The question is which biaxial strain in the (001) plane brings the minimum direct gap of Hf5GeN8 (I-4) to 1.929 eV, within 0.004 eV. Runs with PBE in the unnamed plane-wave code are used to find it. The calculations are available only at the following settings: -2.25, -1.5, -0.75 and 0 %.

At -2.25 %, the result is 1.905 eV. The first run was made at an extreme setting. Its result was too low. This left only the settings on one side as candidates. The next choice was -1.5 %, which gave 1.929 eV. The target was 1.929 eV, and this result lies within the tolerance. The search therefore ends.